Screening crystals that contain gallium for a particular band gap

Calculations with PW91 in VASP are used to identify which of 11 crystals that contain gallium reaches a band gap of 6.26 eV, within 0.10 eV. The candidates are treated one at a time.

Each candidate's mean nearest-neighbour distance is known from earlier work of this kind and is shown in the following table.

```
candidate,structure,mean nearest-neighbour distance (Å)
Mn3GaC,Pm-3m,2.062
AlGa2InS6,R3,2.420
Sc2GaInO6,R3,2.041
AlGaIn2Se6,P-6m2,2.605
Ga2InAsN2,P3m1,2.124
AlGa3SbAs3,Pmm2,2.513
AlGa3SbP3,Pmm2,2.423
ScGaF6,R-3,1.931
AgGaS2,I-42d,2.378
NaGaS2,I-42d,2.426
LiGa2Ir,Heusler,2.644
```

In crystals that contain gallium, as earlier calculations show, a larger mean nearest-neighbour distance mostly coincides with a smaller band gap. The search takes this tendency as its guide.

Calculated first, AlGa3SbP3 has a band gap of 0.47 eV. Too low, then. Moving to a smaller mean nearest-neighbour distance leads to ScGaF6 (1.931 Å), for which the calculation returns 6.31 eV. The result identifies this crystal as the one sought, which concludes the search.